Suppose we want the volume per atom of GaIn3Bi4 (Pmm2) to be 28.529 Å³, within 0.050 Å³. At which biaxial strain in the (100) plane does this happen? We find out through calculations with PBEsol, run in VASP 6.6.1. Only -2.4, -1.2, 0, +1.2 and +2.4 % are available as settings for the runs, and any answer must be chosen from among them.

A first run at 0 % gives us 28.315 Å³. Since the result so far is too low and since stretching a crystal usually gives it more volume, the sensible next step is +1.2 %. Running it gives 28.542 Å³. The result lies within the tolerance, which means the search is finished. Reaching 28.529 Å³ took two runs. By interpolating between our results, we find that exactly 28.529 Å³ corresponds to about +1.13 %.